Locating the pressure at which Zr2I3Br3 (Pm) reaches a target density

At which pressure does the density of Zr2I3Br3 (Pm) reach 5.344 g/cm³, within 0.020 g/cm³? This is answered with LDA calculations in CP2K 2026.2. Runs are available only at 0, 0.5, 1 and 1.5 GPa.

The first run, at 0 GPa, gives 5.191 g/cm³.

Current result: too low. Because pressure raises the density, the search moves to 0.5 GPa. Result: 5.339 g/cm³.

The result lies within tolerance. Total: two runs.